We searched for the strain along [0001] under uniaxial stress that brought the volume per atom of HfTi2Nb2N5 (R3m) to 10.573 Å³, within 0.006 Å³, using MACE-MPA-0 calculations in MACE. Runs could be carried out only at -2, -1, 0, +1 and +2 %.

The search began with a run at 0 % and a result of 10.549 Å³. The result was too low, and it is known that stretching a crystal usually gives it more volume. The search therefore moved to +2 %, which gave 10.607 Å³.

From the last two runs, a linear estimate placed the target near +0.8 %. We used the closest available setting, +1 %, and obtained 10.577 Å³. With this result inside the tolerance, the search was complete after three runs.